Which pressure brings the band gap of SnO2 (rutile) to 1.044 eV, give or take 0.030 eV? Runs with LDA in Quantum ESPRESSO 7.5 settle it. The atomic positions and cell shapes were taken from PBEsol relaxations done beforehand. The available runs cover 0, 4, 8 and 12 GPa and nothing in between.

The search opens at 0 GPa, where the result is 0.850 eV. With the first run at an extreme setting already falling short, the search can move in one direction only. It continues with 4 GPa and obtains 1.060 eV. The value meets the target of 1.044 eV within the tolerance. The search is complete after two runs. Between the runs, interpolation puts the exact value of 1.044 eV at about 3.70 GPa.